At which thickness of a film with (10-10) faces does the work function of MoN (P6_3/mmc) come to 4.57 eV, within 0.01 eV? This was answered with PBEsol calculations in Quantum ESPRESSO 7.5. Runs were possible only at 4.9, 7.4, 9.8 and 12.3 Å.

Run 1 was made at 7.4 Å and gave 4.81 eV. Since the result was too high and the direction was not yet known, a run at 12.3 Å was added. It returned 4.87 eV. The last step went the wrong way, so the next run was at 4.9 Å, on the other side. It gave 4.57 eV. As this lay within the tolerance, the search stopped here, having used three runs.